A screen of crystals that contain molybdenum by formation energy

The question addressed here is which of 12 crystals that contain molybdenum reaches a formation energy of -0.38 eV/atom, allowing a deviation of 0.07 eV/atom. Candidates were calculated singly with PBE in SIESTA.

Earlier calculations provide the mean nearest-neighbour distance for every candidate, as given in the following table.

| candidate | structure | mean nearest-neighbour distance (Å) |
|---|---|---|
| TaMo2 | CdI2 type | 2.7637 |
| CrMoN2 | P-3m1 | 2.0892 |
| TiWMoC2 | R3m | 2.1250 |
| NbW2Mo2 | Fmmm | 2.7433 |
| Ti3Mo4 | C2/m | 2.6857 |
| Mo2Si3Ge | Aem2 | 2.6144 |
| Ti2MoCN2 | Imm2 | 2.1188 |
| MoN | rock salt | 2.1742 |
| HfMoP2 | P-3m1 | 2.5266 |
| HfMoH2O6 | R-3 | 1.5708 |
| W3Mo | Fm-3m | 2.7548 |
| VMoO5 | I4mm | 1.8202 |

Within crystals that contain molybdenum, the mean nearest-neighbour distance and the formation energy have mostly risen together in earlier results, those with a larger mean nearest-neighbour distance having a higher formation energy. The next candidate is chosen accordingly.

The search begins with Ti3Mo4, which gives -0.13 eV/atom.

The next candidate is HfMoP2, selected for its smaller mean nearest-neighbour distance of 2.5266 Å, since the previous value was too high. Its result is -0.86 eV/atom.

Linear estimate from the last two results: a mean nearest-neighbour distance of about 2.6312 Å. The closest remaining candidate is Mo2Si3Ge, at 2.6144 Å. It gives -0.37 eV/atom.

This crystal meets the target within the tolerance and is the one sought.